The question was which of 9 crystals that contain chlorine has a band gap of 5.248 eV, within 0.200 eV. We calculated the band gap for one candidate at a time with PBE+D3(BJ) in Quantum ESPRESSO. The crystal structures had been relaxed with PBE before these calculations. Each candidate's mean atomic mass was available before the search:

| candidate | mean atomic mass (u) |
|---|---|
| Li2ClF (P4/mmm) | 17 |
| Ag6TeSCl2 (C2) | 88 |
| CsCl (CsCl type) | 84 |
| InHCl2 (P4/mmm) | 47 |
| Ag6IClO2 (P4/mmm) | 84 |
| Cs2SnCl6 (Fm-3m) | 66 |
| NaCl (rock salt) | 29 |
| Na3BrCl2 (Immm) | 37 |
| Bi3SbPClO4 (Cm) | 88 |

Among crystals that contain chlorine, a higher mean atomic mass had mostly gone with a smaller band gap in earlier results, and we chose candidates accordingly.

A first calculation for Ag6TeSCl2 gave 0.500 eV. Too low. The next candidate, Na3BrCl2, had a lower mean atomic mass of 37 u and came out at 4.427 eV. From a linear estimate through the last two results, the target lay near a mean atomic mass of 26 u. Of the candidates left, NaCl came closest with 29 u. It gave 5.018 eV. The result fell short of the target, so we went to Li2ClF, whose mean atomic mass of 17 u is lower. It gave 6.610 eV. No crystal was found. The rule used for the search, together with the results up to that point, placed the required mean atomic mass between 17 u and 29 u. None of the remaining candidates had a value there. Of the crystals computed, NaCl came closest, with 5.018 eV.